# Pressure as a handle on the band gap of ZnSe (zinc blende)

The goal is a band gap of 2.537 eV, within 0.010 eV, for ZnSe (zinc blende). The setting to adjust is the pressure, and each run uses HSE06@PBE in GPAW 26.7.0. Structures were not relaxed with the method used here but earlier, with PBEsol. Keep in mind that calculations are possible at 0, 1, 2 and 4 GPa only.

At 4 GPa, the first run gives 2.661 eV. Since the starting setting was an extreme one and its result came out too high, the search can only move in one direction. Trying 1 GPa gives 2.466 eV.

Taking a straight line through the last two points, the target falls at about 2.1 GPa. Running at the nearest setting, 2 GPa, gives 2.533 eV. The target of 2.537 eV is now met within the tolerance, and the search is complete.

The table below lists every run described above, in the order in which they were made.

```
pressure (GPa)	band gap (eV)
4	2.661
1	2.466
2	2.533
```